**Memo: strain along [001] under uniaxial stress needed to reach a target volume per atom for Al5Sb2As2P (Cm)**

Target: a volume per atom of 25.55 Å³ for Al5Sb2As2P (Cm), within 0.04 Å³. The setting varied is strain along [001] under uniaxial stress, and the volume per atom is calculated with PBE using the unnamed code. Only the following settings can be checked: -2.4, -1.2, 0, +1.2 and +2.4 %.

First, at +2.4 %: 25.74 Å³. At this stage the value is too high. Given that stretching a crystal usually gives it more volume, +1.2 % is the setting to try. It returns 25.55 Å³. That is within tolerance of the target, so the search stops here.